Choosing the biaxial strain in the (0001) plane that gives Ga4TeSeS2 (P3m1) its target density

Which biaxial strain in the (0001) plane gives Ga4TeSeS2 (P3m1) a density of 4.85 g/cm³, within 0.01 g/cm³? Runs with LDA in SIESTA 5.4.2 settle this. Calculations can only be run at the following settings: -1.6, -0.8, 0, +0.8 and +1.6 %.

Run 1 at +0.8 %: 4.75 g/cm³.
The current result is too low. Given that stretching a crystal usually lowers its density, 0 % is the sensible next choice, and it yields 4.80 g/cm³.
A straight line through the last two runs reaches the target at about -0.80 %. The nearest available setting is -0.8 %, which gives 4.86 g/cm³.
This falls within the tolerance, which ends the search.